Search among crystals of space group P3m1 that contain carbon for a chosen elastic constant C12

We searched 11 crystals of space group P3m1 that contain carbon for one with an elastic constant C12 of 77 GPa, to within 5 GPa. Candidates were calculated one after the other with PET-OMat-S in UPET 0.3.1.

For each candidate, the formation energy is already known from earlier calculations, as listed below.

| candidate | formation energy (eV/atom) |
|---|---|
| Si5Ge3C4 | 0.40 |
| HfSi5C6 | −0.15 |
| In2CS | 0.25 |
| TiVSnC | 0.09 |
| HfCrWC3 | −0.22 |
| TaNbVC3 | −0.52 |
| Ta3VC2 | −0.57 |
| TiTaNb2C2 | −0.57 |
| Si5PbC6 | 0.18 |
| Ti2WSiC4 | 0.04 |
| TiWSiC3 | 0.12 |

For crystals of space group P3m1 that contain carbon, earlier results indicate that the elastic constant C12 is mostly lower where the formation energy is higher. The choice of candidates follows this trend. The search begins with Ti2WSiC4. Its elastic constant C12 is 117 GPa. The value lies above the target. A crystal with a higher formation energy is therefore next: In2CS, whose formation energy is 0.25 eV/atom. It gives 46 GPa. A straight line through the last two results puts the target at a formation energy of about 0.16 eV/atom. Of the candidates left, Si5PbC6 comes nearest (0.18 eV/atom), and it gives 77 GPa. The search is complete: this is the crystal being looked for.